The target is a mean nearest-neighbour distance of 2.118 Å for Sr2TiSnO6 (P4/mmm), with a tolerance of 0.001 Å. The setting varied is the pressure. Each run uses PET-MAD-S 1.6 in UPET 0.3.1. Calculations are available only at 0, 2, 4 and 8 GPa.

The starting point is 0 GPa. There the value is 2.134 Å.

A result that is too high calls for a change of setting. The change is chosen because pressure usually brings the atoms closer together. 4 GPa is taken next. It yields 2.118 Å. The target of 2.118 Å is reached within the tolerance. The search ends after two runs.